### GaP (zinc blende): biaxial strain in the (111) plane needed for a chosen bulk modulus

Goal: find the biaxial strain in the (111) plane at which the bulk modulus of GaP (zinc blende) reaches 67.42 GPa, within 1.00 GPa. Calculations with PBEsol in Quantum ESPRESSO 7.5 answer this. Possible settings: -1.5, 0, +1.5 and +3 % only.

At +1.5 % the result is 76.47 GPa. Too high. With one point the direction is unknown, so the next run is at −1.5 %, giving 94.42 GPa.

The last two runs give a linear estimate of about +3.0 %. Nearest available: +3 %, with 68.06 GPa. +3 % meets the target with 68.06 GPa, after three runs.